Among 9 crystals that contain bismuth, we seek one with a band gap of 0.51 eV to within 0.01 eV, calculating the band gap with rVV10 in Quantum ESPRESSO for one candidate at a time. Prior to these calculations, all structures were relaxed using rev-vdW-DF2.

Known values of the mean atomic mass for all candidates are summarised as follows.

| candidate | structure | mean atomic mass (u) |
|---|---|---|
| Ge2BiSbTe5 | P3m1 | 124 |
| Ge2BiSbSe5 | P3m1 | 97 |
| Ge2BiAsTe5 | P3m1 | 119 |
| Ge2BiSbS5 | P3m1 | 71 |
| PbBi2Se4 | R-3m | 134 |
| SiPbBiSb | R3m | 142 |
| GeBi2Sb2Te7 | P3m1 | 136 |
| SnBiSbTe4 | R3m | 137 |
| GeBiSbTe4 | R3m | 131 |

Earlier results for crystals that contain bismuth indicate that those with a higher mean atomic mass mostly have a smaller band gap, and this trend guides the choice of candidates.

The search starts with GeBi2Sb2Te7, yielding 0.22 eV. As this falls short of the target, a crystal with a lower mean atomic mass is chosen next: Ge2BiSbSe5, with 97 u, which gives 0.18 eV. With Ge2BiSbSe5, the result diverges from the target despite the rule of thumb, suggesting that factors other than the mean atomic mass also play a role. The search goes on. With the value too low, a lower mean atomic mass is sought, and Ge2BiSbS5 (71 u) is selected. It returns 0.51 eV. This crystal therefore meets the criterion of 0.51 eV, and the search concludes after three runs.